Data on crystals of space group P4/mmm: selection by formation energy

Which of 16 crystals of space group P4/mmm has a formation energy of −1.36 eV/atom, within 0.10 eV/atom? The formation energy is calculated for one candidate at a time, with PBEsol in SIESTA.

The candidates are listed below together with their known mean atomic mass.

<table>
<tr><th>candidate</th><th>mean atomic mass (u)</th></tr>
<tr><td>Sr2ZrSnO6</td><td>48.1</td></tr>
<tr><td>CsTlSn2Cl6</td><td>78.7</td></tr>
<tr><td>Ba2GaSbO6</td><td>56.2</td></tr>
<tr><td>TaAlGe2O6</td><td>44.9</td></tr>
<tr><td>TaO2F</td><td>58.0</td></tr>
<tr><td>Sn2SeS</td><td>87.1</td></tr>
<tr><td>VInPb2O6</td><td>67.6</td></tr>
<tr><td>NbVC2</td><td>42.0</td></tr>
<tr><td>HfNbN2</td><td>74.9</td></tr>
<tr><td>Sr2Ti2O5</td><td>39.0</td></tr>
<tr><td>Ba2MnHgO4</td><td>74.3</td></tr>
<tr><td>Ge2TeSe</td><td>88.0</td></tr>
<tr><td>SnPb3Te3Se</td><td>150.3</td></tr>
<tr><td>La2AlRuO6</td><td>50.2</td></tr>
<tr><td>Zn2CrAu</td><td>94.9</td></tr>
<tr><td>GaInTe2</td><td>109.9</td></tr>
</table>

Among crystals of space group P4/mmm, a higher mean atomic mass has mostly been found together with a higher formation energy in earlier results, and the selection was guided accordingly.

1. For the first candidate, SnPb3Te3Se, a value of −0.41 eV/atom is found.
2. Since the value is too high, a candidate with a lower mean atomic mass is chosen. GaInTe2 (109.9 u) gives −0.26 eV/atom.
3. With GaInTe2, the search moves away from the target, contrary to the rule of thumb. The mean atomic mass is therefore not decisive on its own. The search is continued. A crystal with a lower mean atomic mass is required, as the last value is too high. CsTlSn2Cl6, whose mean atomic mass is 78.7 u, yields −1.36 eV/atom.

A value of −1.36 eV/atom is obtained for CsTlSn2Cl6, which meets the target after three runs.